At which biaxial strain in the (0001) plane does the minimum direct gap of CdAs2O6 (P-31m) come to 2.648 eV within 0.040 eV? This was determined from a series of r2SCAN calculations performed with GPAW 26.7.0. All calculations used structures that had been relaxed beforehand with PBEsol. Runs are available at 0, +1, +2 and +3 % and at no other settings.

A calculation at 0 % gives a value of 3.168 eV.
Since the first run was made at an extreme setting and the value obtained was too high, the remaining settings all lie on one side. Of these, +1 % is the next, and it gives 2.905 eV.
From the last two runs, a linear estimate puts the target at approximately +2.0 %. At +2 %, the closest available setting, the value is 2.624 eV.
This lies within the tolerance, and the search ends here.